## Finding a crystal with a target density among crystals of three elements

Suppose we need a density of 4.830 g/cm³, within 0.300 g/cm³, and have 8 crystals of three elements to choose from. Using RPBE+U in VASP, we calculate the density of one candidate after another.

Here are the candidates with their known mean atomic mass:

| candidate | structure | mean atomic mass (u) |
|---|---|---|
| LuPtBi | half-Heusler | 193.01 |
| LaPtBi | half-Heusler | 180.99 |
| CuScO2 | P4/mmm | 35.12 |
| AlCuO2 | P4mm | 30.63 |
| ZnCO3 | R-3c | 25.08 |
| DyPtBi | half-Heusler | 188.85 |
| ZnSiN2 | R3m | 30.37 |
| HfSnO4 | R-3m | 60.20 |

Among crystals of three elements, a higher mean atomic mass mostly goes with a higher density, according to earlier results. This helps us choose. The first candidate is LaPtBi, with a density of 10.404 g/cm³. The result is above the target, so we move to a lower mean atomic mass. The crystal HfSnO4, at 60.20 u, gives 8.827 g/cm³. To come down, we choose ZnCO3, whose mean atomic mass is lower, at 25.08 u. Its result is 4.301 g/cm³. Draw a straight line through the last two results: it reaches the target at a mean atomic mass of about 29.18 u. Among those left, ZnSiN2 with 30.37 u is nearest. Its result is 4.761 g/cm³. This crystal meets the target within the tolerance, and the search ends after four runs.